For BaSrSeO (P4/mmm), I need the pressure that brings the mean nearest-neighbour distance to 2.865 Å, within 0.004 Å. The runs use PBEsol in GPAW 26.7.0. I have no settings other than 0, 2, 4 and 6 GPa to work with.

First run, at 6 GPa: 2.841 Å.

Current result: too low. Because pressure usually brings the atoms closer together, the next setting is 2 GPa. It gives 2.892 Å.

Drawing a straight line through the last two results, I expect the target at about 4.1 GPa. At 4 GPa, the nearest setting, the result is 2.865 Å.

This result is within the tolerance, so no further runs are needed.

I collect all runs in the table below, earliest first.

| pressure (GPa) | mean nearest-neighbour distance (Å) |
|---|---|
| 6 | 2.841 |
| 2 | 2.892 |
| 4 | 2.865 |